We look for the share of Hf replaced by Zr at which Hf3AlN (Cmcm) has a mean nearest-neighbour distance of 2.3892 Å (to within 0.0020 Å), using r2SCAN in the unnamed plane-wave code. Runs can be performed at 0, 33.3, 66.7, 83.3 and 100 %, but not at any intermediate setting.

A first run at 33.3 % gives 2.3670 Å. Too low so far. To see which way to move, we add a run at 0 %, giving 2.3636 Å. Since the value moved away from the target, we turn to 66.7 %, which yields 2.3842 Å. A straight line through the last two runs reaches the target at about 83 %. The nearest available setting, 83.3 %, gives 2.3896 Å. This is within the tolerance, so the search ends here after four runs.